Sifting through crystals of space group Cmmm that contain silicon in pursuit of a given Fermi velocity

Here the search runs over 8 crystals of space group Cmmm that contain silicon: the aim is a Fermi velocity of 8.814 ×10⁵ m/s, within 0.200 ×10⁵ m/s, and each candidate is calculated on its own with LAK in VASP 6.6.1. The table below gives the mean atomic mass, already known, for each of the candidates.

```
candidate,mean atomic mass (u)
HfSi,103.3
TiVSi2,38.7
TaSi,104.5
TiTaSi2,71.2
ZrSi,59.7
NbSi,60.5
WSi,106.0
TiNbSi2,49.2
```

Previous results for crystals of space group Cmmm that contain silicon suggest a useful rule: where the mean atomic mass is higher, the Fermi velocity is mostly higher too. The search makes use of this.

1. Beginning with TiTaSi2, we obtain a Fermi velocity of 4.714 ×10⁵ m/s.
2. The last result is too low. Going to a higher mean atomic mass means TaSi, with 104.5 u, and its result is 8.883 ×10⁵ m/s.

This crystal is the one the search set out to find.